Search over volume per atom for a chosen pressure of Pb (fcc)

At which volume per atom does the pressure of Pb (fcc) come to 0.4 GPa, within 0.2 GPa? This was answered with RPBE+D4 calculations in VASP. Runs were possible only at 28.503, 29.11, 30.323, 30.929 and 31.535 Å³.

A first calculation at 30.929 Å³ returned −0.6 GPa. It is known that a smaller volume means a higher pressure. Because the current value was too low, 29.11 Å³ was chosen next. It gave 2.4 GPa. From a straight line through the last two points, the target lay at about 30.32 Å³. A run at the nearest available setting, 30.323 Å³, returned 0.3 GPa. This was within the tolerance, and the search for 0.4 GPa ended after three runs.